The aim was to find, among 10 films with (10-10) faces, one whose maximum atomic spin moment is 0.548 μB to within 0.100 μB. I used PBEsol in the unnamed plane-wave code and calculated one candidate at a time. I start from the mean nearest-neighbour distances obtained in earlier calculations, which the table below gives for each candidate.

| candidate | crystal structure | film | mean nearest-neighbour distance (Å) |
|---|---|---|---|
| TiCoGe(10-10) | P-62m | 10.5 Å | 2.4257 |
| MnFe2(10-10) | P-3m1 | 10.2 Å | 2.3473 |
| Ba2TiMnSe5S(10-10) | – | 12 Å, S at the surface | 2.5681 |
| Mn5Pd3Pt2Ge5(10-10) | – | 10 Å, Pt at the surface | 2.5333 |
| K2RhF6(10-10) | P-3m1 | 14.8 Å | 2.1071 |
| EuIn2Bi2(10-10) | P-3m1 | 9.2 Å | 3.0515 |
| FeNi(10-10) | R-3m | 5.7 Å | 2.4126 |
| Fe2Co3Ge(10-10) | P-3m1 | 3.4 Å | 2.3015 |
| Co3IrRu2(10-10) | P-3m1 | 6.8 Å | 2.4535 |
| KNaRhF6(10-10) | – | 10 Å, Na at the surface | 2.0467 |

For films with (10-10) faces, earlier results indicate that a larger mean nearest-neighbour distance mostly goes with a larger maximum atomic spin moment, and I chose the candidates with this in mind.

The first candidate is Mn5Pd3Pt2Ge5(10-10), and its maximum atomic spin moment comes out as 3.601 μB. Since the result is too high, the next candidate has a smaller mean nearest-neighbour distance. I chose K2RhF6(10-10) (2.1071 Å), which gives 0.535 μB. This crystal is the one I was looking for.